We have 8 films with (010) faces. We look for one with an electron affinity of 3.053 eV, within 0.060 eV. Each candidate is calculated separately with TPSS, using VASP. The atomic positions and cells had already been relaxed with PBEsol.

From earlier calculations, each candidate has a known band gap. The table gives them.

```
candidate        crystal structure                     film  band gap (eV)
BaSnS2(010)                      –  12 Å, Ba at the surface            1.9
Al3AsP2(010)                  Imm2                   11.7 Å            1.1
MgZn3SeS3(010)                  Cm                    3.9 Å            3.4
TiSiN2O(010)                    Cc                   11.6 Å            1.9
AlGa2In2P5(010)               Imm2                    6.0 Å            0.3
HfTiO4(010)               P2_12_12                   10.1 Å            3.0
Ge2TeS(010)                     Cm                    6.0 Å            0.6
AlBN2(010)                  Pmc2_1                   20.1 Å            2.1
```

Among films with (010) faces, a larger band gap mostly goes with a smaller electron affinity. This is known from earlier results, and it guides our choice.

For Ge2TeS(010), the first candidate, we get 4.138 eV. Too high. We move to a larger band gap and choose TiSiN2O(010) (1.9 eV). This gives 3.221 eV. The last two results define a straight line. On it, the target falls at a band gap of about 2.1 eV. AlBN2(010) comes closest, with 2.1 eV, and gives 3.043 eV. The search ends here, since this crystal is the one we looked for.